To find which of 15 crystals that contain tin has a formation energy of 0.65 eV/atom within 0.02 eV/atom, calculations with vdW-DF-cx in VASP were carried out candidate by candidate. For all candidates, the mean atomic mass is known in advance, as listed below.

\begin{tabular}{lr}
\hline
candidate & mean atomic mass (u) \\
\hline
BaMn2Sn2 (I4/mmm) & 96.93 \\
SiSn (R-3m) & 73.40 \\
SnSb (P6/mmm) & 120.23 \\
SnTe (rock salt) & 123.16 \\
Sn2PbP2 (P-4m2) & 101.31 \\
SnSb (CsCl type) & 120.23 \\
SiSn (rock salt) & 73.40 \\
ZnSnN2 (P-6m2) & 53.03 \\
SiSn (zinc blende) & 73.40 \\
Cu2AgSn (P-6m2) & 88.42 \\
In2AuSn (P-6m2) & 136.33 \\
AgAu2Sn (P-6m2) & 155.13 \\
Cu4AuSn (F-43m) & 94.98 \\
Cu4PdSn (F-43m) & 79.89 \\
Cu4AgSn (F-43m) & 80.13 \\
\hline
\end{tabular}

In the search, use was made of the tendency, seen in earlier results for crystals that contain tin, of a higher mean atomic mass to go mostly with a lower formation energy. For SnSb (CsCl type), the first candidate, the calculation gave 0.05 eV/atom. As the value fell short of the target, SiSn (R-3m), whose mean atomic mass is lower at 73.40 u, was calculated next and gave 0.23 eV/atom. Too low a result led to the choice of a crystal with a lower mean atomic mass, namely ZnSnN2 (53.03 u), which yielded 0.66 eV/atom. Since the result corresponds to the target of 0.65 eV/atom, this crystal was taken as the one sought.